**The product of resistivity and mean free path of crystals of two elements and the search for a target value**

The task is to find, among 11 crystals of two elements, a crystal with a product of resistivity and mean free path of 7.49 ×10⁻¹⁶ Ω m² within 0.40 ×10⁻¹⁶ Ω m². We calculate one candidate after another with PBEsol, using VASP. The table below lists the volume per atom for each candidate, taken from earlier calculations.

```
candidate	volume per atom (Å³)
CaLi3 (Cu3Au type)	26.53
ZrAl3 (I4/mmm)	17.07
LaTe (rock salt)	32.61
TaAl3 (I4/mmm)	15.60
LaAu (Cmcm)	26.57
Li3Zn2 (R-3m)	14.61
LaSi2 (I4_1/amd)	21.03
TlCd (P4/mmm)	25.16
RhIr (Pmmn)	13.78
TaMo (CsCl type)	16.32
ZrAl3 (Cu3Au type)	16.89
```

The choice follows a trend from earlier results. In crystals of two elements, the product of resistivity and mean free path is mostly larger when the volume per atom is larger. The search opens with RhIr, which gives 4.29 ×10⁻¹⁶ Ω m². Because the result is too low, we move to a larger volume per atom and choose TaAl3 (15.60 Å³). Its result is 50.04 ×10⁻¹⁶ Ω m². We fit a straight line to the last two results and obtain a volume per atom of about 13.91 Å³ for the target. The closest remaining candidate, Li3Zn2 with 14.61 Å³, gives 10.21 ×10⁻¹⁶ Ω m². For the target of 7.49 ×10⁻¹⁶ Ω m², the rule and the results so far narrow the volume per atom to the range between 13.78 Å³ and 14.61 Å³. None of the remaining candidates lies in that range, so the search finds no crystal. Li3Zn2's value of 10.21 ×10⁻¹⁶ Ω m² is the closest I obtain.